At which pressure does the maximum zone-centre phonon frequency without LO shift of ZrTiO4 (P-4m2) come to 672 cm⁻¹, within 2 cm⁻¹? I tried to answer this with PET-OMat-S calculations in UPET 0.3.1. I could only run the calculations at 0, 2.5, 5 and 10 GPa, so the answer has to come from those settings.

My first run, at 0 GPa, gives 652 cm⁻¹. Because I had started at an extreme setting and fallen short, there was only one direction left to go. I moved to 2.5 GPa and obtained 662 cm⁻¹.

The linear estimate from the last two runs is about 5.0 GPa. The nearest setting I can use is 5 GPa, which gives 672 cm⁻¹. This is within the tolerance, so the search is over.